The isotopically pure lattice thermal conductivity at 300 K of LiBC (P6_3/mmc) is to reach 98.84 W/(m K), within 2.00 W/(m K), by choice of the pressure. Runs use PET-MAD-S 1.6 in UPET. The settings open to calculation are 0, 3, 6 and 12 GPa, and no others.

A first run at 0 GPa yields 86.78 W/(m K).

Run one, at the limit of the range, gave too low a value, which leaves the settings on one side. Of these, 6 GPa is next and yields 104.43 W/(m K).

A straight line through the last two runs reaches the target at about 4.1 GPa. The nearest available setting, 3 GPa, gives 95.75 W/(m K).

Between the neighbouring settings 3 GPa and 6 GPa the result passes 98.84 W/(m K) without either coming within the tolerance. The nearest result is 95.75 W/(m K), for 3 GPa. A straight line between the two gives the target at about 4.1 GPa.

Each run described above appears in the following table, in chronological order.

| pressure (GPa) | lattice thermal conductivity at 300 K, single isotopes (W/(m K)) |
|---|---|
| 0 | 86.78 |
| 6 | 104.43 |
| 3 | 95.75 |